We look for the pressure at which the mean nearest-neighbour distance of SrEuTi2O6 (Fm-3m) reaches 2.1205 Å within 0.0020 Å, and answer this with PET-OMat-S calculations in UPET. Calculations are possible at 0, 3, 6, 9 and 12 GPa and at no intermediate or further settings.

The search begins at 0 GPa, where the result is 2.1327 Å. The current result is too high. It is known that pressure usually brings the atoms closer together. The search accordingly steps to 6 GPa, where the value becomes 2.1095 Å.

The last two runs, joined by a straight line, point to about 3.2 GPa. At 3 GPa, the nearest available setting, the result is 2.1207 Å. The value falls within the tolerance, and the search concludes here.